Among 9 crystals of space group Fddd, we seek one with a maximum zone-centre phonon frequency without LO shift of 351.9 cm⁻¹ within 7.0 cm⁻¹. The calculations use r2SCAN as implemented in the unnamed plane-wave code, one candidate at a time.

The following table lists the volume per atom of every candidate from earlier calculations.

```
candidate   volume per atom (Å³)
VSi2                      12.506
LiAuS                     19.058
TaSi2                     14.553
Na2SO4                    12.484
WSi2                      13.355
K2Na2GeSe4                30.641
NbSi2                     14.666
LiAuTe                    26.498
K2Li2GeSe4                26.747
```

In earlier results for crystals of space group Fddd, a larger volume per atom usually accompanies a lower maximum zone-centre phonon frequency without LO shift. Candidates are chosen with this in mind.

The search begins with WSi2. Its maximum zone-centre phonon frequency without LO shift is 404.1 cm⁻¹. The value lies above the target, so we move to a larger volume per atom. NbSi2 has 14.666 Å³ and gives 416.3 cm⁻¹. Against the rule of thumb, NbSi2 increases the distance to the target. The volume per atom is thus not all that counts. Since the value is above the target, we try LiAuS, with a larger volume per atom of 19.058 Å³. This gives 353.6 cm⁻¹. LiAuS meets the target with 353.6 cm⁻¹. The search took three runs.